We look for a volume per atom of 14.8 Å³, within 0.8 Å³, among 13 crystals that contain barium. The volume per atom is calculated with PBE in Quantum ESPRESSO, one candidate at a time.

We do not need to calculate the mean atomic mass. It is known for all candidates:

```
candidate   structure  mean atomic mass (u)
Ba2SnPbO6        I4/m                  69.7
Ba4NaSb3O      I4/mcm                 106.0
Ba2CoNiTe4       P4mm                 112.8
BaSrTi2O6        I4mm                  41.7
BaCd2SeC         P3m1                  90.6
BaCaYPO6        F-43m                  39.3
BaSi             Cmcm                  82.7
Ba2CaWO6         I4/m                  59.5
Ba2IBrF2         P4mm                  86.6
Ba3ZrTi2O9       Cmmm                  49.5
BaYAs          I4/mmm                 100.4
Ba3SrNb2O9   P6_3/mmc                  55.3
BaZnPdAs2        C2/m                  91.8
```

Earlier results for crystals that contain barium show that those with a higher mean atomic mass mostly have a larger volume per atom. We use this to guide the choice.

First candidate: BaSrTi2O6. Its volume per atom is 12.9 Å³. That is too low. So next we pick a crystal with a higher mean atomic mass: Ba3ZrTi2O9, at 49.5 u. It gives 13.8 Å³. A straight line through the last two results puts the target at a mean atomic mass of about 58.2 u. Of the crystals left, Ba2CaWO6 comes nearest, at 59.5 u. It gives 15.1 Å³. The search is over after three runs: this crystal is the one we were looking for.